**A chosen in-plane stress for Sr2ZrO4 (Pbam), reached by varying the biaxial strain in the (010) plane**

The question is at what biaxial strain in the (010) plane the in-plane stress of Sr2ZrO4 (Pbam) equals 1.0 GPa, give or take 0.2 GPa. Each run is a PBE calculation in VASP. Calculations can be done at -1, -0.5, +0.5 and +1 % and at no other setting.

A first run at −1 % comes out at −1.9 GPa.

The value so far is too low. Since more stretching needs more tensile stress, the next setting to try is +0.5 %. It gives 0.9 GPa.

Close enough to the target of 1.0 GPa. The search ends after two runs.